The question is at which shear strain between [0001] and [11-20] the minimum direct gap of AlPO4 (P3_221) comes to 5.66 eV, within 0.01 eV. It was answered by calculations with PBE using VASP. Runs are restricted to the settings 0, +2.25, +4.5 and +6.75 %.

A first run was made at +2.25 % and gave 5.70 eV. The result exceeds the target. Since one run cannot indicate the direction, a further run was made at +4.5 %, which yielded 5.66 eV. This result is within the tolerance, so the search was concluded.